For CoPtSiGe (Pmc2_1), the volume per atom depends on the strain along [100] under uniaxial stress. The search seeks a volume per atom of 14.261 Å³, within 0.008 Å³. The calculations use GPAW with PBE. Runs can be made at -4.5, -3, -1.5 and 0 % only.

A first calculation at 0 % yields 14.314 Å³. The result so far was too high. Since stretching a crystal usually gives it more volume, the next run used -1.5 %. It gave 14.258 Å³. This is within the tolerance, and the search ended. Interpolation between the runs gives exactly 14.261 Å³ at about -1.42 %.